Using SevenNet 0.13.0 with SevenNet-0, elastic constant C33 is calculated candidate by candidate to find which of 14 crystals that contain sodium reaches 57 GPa within 10 GPa.

Previously calculated values of the formation energy for all candidates are collected in the table that follows.

```
candidate	structure	formation energy (eV/atom)
NaAuHg	P-6m2	-0.26
BaNaTi2O6	P4/mmm	-2.69
Na4RuO4	I4/m	-1.26
BaNaNb2O6	P4/mmm	-2.63
NaLaZr2O6	P4/mmm	-3.12
NaAgSn	P6_3/mmc	-0.17
Na2Zn	I4/mcm	0.02
Na6BiP	P-6m2	-0.32
Na2TaNbO6	P4/mmm	-2.55
NaAg4Sn2	R-3m	-0.09
NaCuHg	P-6m2	0.06
CsNaBeF4	P6_3	-3.01
Na6BiAs	P-6m2	-0.39
NaSbSe2	R-3m	-0.65
```

Among crystals that contain sodium, a higher formation energy has mostly gone with a lower elastic constant C33 in earlier results. The choice of candidates follows this trend. The first candidate, BaNaNb2O6, gives an elastic constant C33 of 323 GPa. Next is NaAg4Sn2, whose formation energy of -0.09 eV/atom is higher. Its result is 28 GPa. Next comes Na6BiP, whose formation energy of -0.32 eV/atom is closest to the linear estimate of -0.34 eV/atom. Its result is 37 GPa. Linear estimation from the latest pair suggests a formation energy near -0.83 eV/atom, so NaSbSe2 (-0.65 eV/atom) is next, yielding 52 GPa. This identifies the crystal sought, which concludes the search.